We search 13 crystals of space group Pmmn for a volume per atom of 32.178 Å³. The tolerance is 0.800 Å³. Candidates are calculated one after the other with PET-MAD-S 1.6 in UPET 0.3.1.

The table lists the mean atomic mass of each candidate, which is already known.

| candidate | mean atomic mass (u) |
|---|---|
| RuB2 | 40.90 |
| OsB2 | 70.62 |
| TiTa | 114.41 |
| Ta2SiC | 100.50 |
| K3AuSi4 | 53.33 |
| SnPbTeS | 121.39 |
| HgTe4S | 123.84 |
| ScInN2 | 46.95 |
| Ti2CN | 30.44 |
| TaNbN2 | 75.47 |
| CdCo2O4 | 42.04 |
| CdPbS2 | 95.93 |
| ScAlN2 | 24.99 |

The choice follows a trend from earlier results for crystals of space group Pmmn: where the mean atomic mass is higher, the volume per atom is mostly larger.

The first candidate is TiTa. Its volume per atom comes out at 17.690 Å³. Below the target, the search moves to a higher mean atomic mass and takes HgTe4S (123.84 u). This gives 32.062 Å³. The result is close enough to 32.178 Å³, so this is the crystal looked for.